For Ga2O3 (C2/m), the task is to tune the biaxial strain in the (001) plane until the minimum direct gap is 2.07 eV to within 0.04 eV. The calculations were done with PBEsol in GPAW. Keep in mind that runs are only possible at -1.2, 0, +1.2 and +2.4 %, so the answer has to be one of those settings.

The first run, at 0 %, gives 2.14 eV. That's too high, and from one run there's no telling which way to go, so the second run is at +2.4 %. It gives 1.76 eV. Between 0 % and +2.4 % the value crosses the target, so +1.2 % is next. It comes out at 1.96 eV. So the search ends without a match. The results for 0 % and +1.2 % bracket 2.07 eV, but both are outside the tolerance. The nearest is 0 % at 2.14 eV, and a linear interpolation suggests the target would be reached at about +0.5 %.